Minimum optical phonon frequency of crystals of space group P3m1: search for a target value

To identify a crystal with a minimum optical phonon frequency of 66.29 cm⁻¹ (tolerance 2.00 cm⁻¹) among 14 crystals of space group P3m1, candidates were calculated sequentially with MACE-MPA-0 in MACE 0.3.16. Values of volume per atom for each candidate, from earlier calculations, are listed below.

```
candidate    volume per atom (Å³)
NiPdRuSi6                   15.04
MgCd2SnO4                   15.99
TaCr4CN4                     8.77
HfWN                        13.55
BeCdTeSe                    26.19
EuZnCdP2                    21.73
Si7GeSnC7                   12.21
LaSc3O6                     12.62
InCu3Au3Sn5                 21.59
Mn5HgTe6                    34.00
HfTiN2                      10.67
TiNb2WC4                    12.72
MgVN2                       10.51
Si5Pb                       23.46
```

Earlier results show that minimum optical phonon frequencies of crystals of space group P3m1 mostly fall as their volumes per atom rise. The choice of candidates follows this.

The search starts with MgVN2, which gives 83.83 cm⁻¹. Since the value is above the target, MgCd2SnO4 is chosen next for its larger volume per atom of 15.99 Å³. It yields 26.65 cm⁻¹. Fitting a straight line to the last two points, the target corresponds to a volume per atom near 12.19 Å³. Si7GeSnC7, at 12.21 Å³, is the nearest candidate left and yields 54.09 cm⁻¹. A linear estimate from the last two results gives a volume per atom of roughly 10.53 Å³. The closest remaining candidate is HfTiN2 (10.67 Å³), with a result of 66.35 cm⁻¹. With this result the target of 66.29 cm⁻¹ is met. This is the crystal sought.